Search over biaxial strain in the (001) plane for Hf3Nb5C2N6 (Amm2): the volume per atom should come to 11.374 Å³ within 0.020 Å³. Calculations: r2SCAN, VASP. The available settings are -1, 0, +1 and +2 %, and no runs can be made at other values.

At 0 % the calculation gives 11.241 Å³. Current value: too low. It is known that stretching a crystal usually gives it more volume. This points to +1 % as the next setting, and it gives 11.380 Å³. That is near enough to 11.374 Å³, so the search ends after two runs. Exactly 11.374 Å³ corresponds to about +0.96 %, by interpolation.